Task: find the share of O replaced by Se that gave BaO (rock salt) a lattice parameter a of 5.780 Å, to within 0.080 Å. The calculations were done with PBE in VASP. Calculations were limited to the settings 0, 25, 50, 75 and 100 %.

The search started with a run at 25 %, which gave 5.954 Å. Too high, but one run alone did not reveal which way to move. A run at 0 % followed and gave 5.570 Å. No setting met the target. The results for 0 % and 25 %, two neighbouring settings, bracketed 5.780 Å, but both lay outside the tolerance. The nearest was 25 % at 5.954 Å, and linear interpolation between them put the target at roughly 14 %.